The question is at which biaxial strain in the (0001) plane the band gap of MgGeO3 (R32) reaches 2.68 eV, within 0.03 eV. Calculations with PBEsol in SIESTA answer it. No runs can be made at settings other than -2.4, -1.2, 0, +1.2 and +2.4 %.

Run 1: 0 %. Result: 2.86 eV. This is above the target. A second point is needed to see the trend. It is taken at +1.2 % and gives 2.68 eV. The condition is fulfilled. No further runs are needed.